## Screening crystals of space group R3m for a target band gap

Among 13 crystals of space group R3m, the search is for one with a band gap of 3.300 eV within 0.100 eV, using DD-r2SCANH calculations in the unnamed code, one candidate at a time. The crystal structures had been relaxed with r2SCAN before these calculations.

For every candidate, the known mean atomic mass is given in the following table.

| candidate | mean atomic mass (u) |
|---|---|
| AlGa4N5 | 37.59 |
| Al2In3N5 | 46.85 |
| Al2Ga3P5 | 41.80 |
| Al2Ga3As5 | 63.77 |
| InGaZnO4 | 44.85 |
| AlGa4P5 | 46.07 |
| Al2In3As5 | 77.30 |
| Al2Ga3Sb5 | 87.19 |
| Al2Ga3N5 | 33.32 |
| Al2In3P5 | 55.33 |
| SiC | 20.05 |
| Al2In3Sb5 | 100.72 |
| AlGa4Sb5 | 91.47 |

In earlier results for crystals of space group R3m, the band gap is mostly smaller where the mean atomic mass is higher. This is used to choose the next candidate.

The search opens with Al2Ga3P5, which gives 2.434 eV.

With the result too low, SiC is chosen for its lower mean atomic mass of 20.05 u. It yields 3.287 eV.

This crystal is the one the search was looking for, found after two runs.